The biaxial strain in the (11-20) plane giving a strain normal to the plane of 2.1 % ± 0.4 % for Ir (hcp) is sought. Runs are made with MACE-MPA-0 in MACE. Runs are possible only at the following settings: -3, -1.5, +1.5 and +3 %.

A first run at +3 % gives -2.0 %. Because a crystal that is stretched in a plane usually gets thinner across it, and the value obtained so far is too low, the search was moved to -1.5 %. This run gave 1.3 %.

By a straight line through the two latest results, the target lies at about -2.6 %. The run at -3 %, nearest to it, gives 3.1 %. The results for the neighbouring settings -3 % and -1.5 % enclose the target of 2.1 %, but neither lies within the tolerance, so no suitable setting was found. The nearer of the two is -1.5 %, which gave 1.3 %. Interpolating linearly, the target is reached at about -2.2 %.